A target volume per atom among crystals of space group I2_12_12_1

Aim: among 10 crystals of space group I2_12_12_1, find one with a volume per atom of 30.1 Å³, within 0.7 Å³. Candidates are calculated one by one with SevenNet-l3i5 in SevenNet.

Each candidate's mean atomic mass is known beforehand. The values are as follows.

```
candidate,mean atomic mass (u)
AlGaAsP,50.7
PNO,20.3
V2CoNiSiGe,53.4
GaInSbAs,95.3
ZnSnAsP,72.5
LiInSeS,58.2
SiTeS,62.6
LaZrNO2,55.2
AlAgTeS,73.6
LaTiNO2,46.6
```

In earlier results for crystals of space group I2_12_12_1, the volume per atom was mostly larger where the mean atomic mass was higher. This rule, limited to crystals of space group I2_12_12_1, informs the selection.

The first candidate is PNO, with a volume per atom of 12.9 Å³. Too low. The next candidate should have a higher mean atomic mass, so ZnSnAsP (72.5 u) is tried. It gives 24.7 Å³. That is too low, so next comes a crystal with a higher mean atomic mass: GaInSbAs, at 95.3 u. It gives 29.7 Å³. This crystal is the one sought. The search is complete after three runs.